The target was a volume per atom of 32.159 Å³, within 0.080 Å³, for HgZnTe2 (R3m), to be reached by choosing the biaxial strain in the (0001) plane. The calculations were done with PBEsol in VASP. The settings open to the runs were limited to 0, +1, +2 and +3 %.

The first calculation was done at 0 % and gave 31.183 Å³. At this point the result was too low. It is known that stretching a crystal usually gives it more volume, so the search moved to +2 %. This gave 31.977 Å³. The step had been in the right direction but too short. A run at +3 %, further along, gave 32.379 Å³. No setting met the target. The target of 32.159 Å³ lay between the results for the neighbouring settings +2 % and +3 %, but neither result was within the tolerance. The closest was +2 %, with 31.977 Å³. A straight line between the two results reaches the target at about +2.5 %.